The question taken up next concerns ScAlCu2O4 (C2/m): which biaxial strain in the (001) plane gives it a minimum direct gap of 1.98 eV, to within 0.01 eV? It is settled by calculations with PBEsol in GPAW 26.7.0. Calculations are available at 0, +0.5, +1 and +1.5 % and at no other settings.

Starting at 0 % gives a value of 2.05 eV. The first run was placed at one end of the range of settings, and its result came out too high. Only settings on one side are left to try, so the search moves to +0.5 %, which gives 2.02 eV.

Drawing a straight line through the two latest points, one expects the target at roughly +1.17 %. At +1 %, the nearest setting available, the calculation gives 1.98 eV. This lies within the tolerance of the target, and the search ends after three runs.